**Setting the lattice parameter c of Si2PbC3 (P3m1) by adjusting the pressure**

Using PBEsol in VASP 6.6.1, we look for the pressure that brings the lattice parameter c of Si2PbC3 (P3m1) to 8.1308 Å, within 0.0040 Å. The runs are restricted to 0, 1.5, 3 and 6 GPa. No other settings can be used.

We start at 0 GPa, which gives 8.1710 Å. As pressure usually shortens the lattice parameters, and the result so far is too high, 1.5 GPa is tried next. It yields 8.1492 Å.

A linear estimate from the last two runs gives about 2.8 GPa. The nearest setting we can use is 3 GPa, and it yields 8.1283 Å. The result lies within the tolerance, which ends the search after three runs.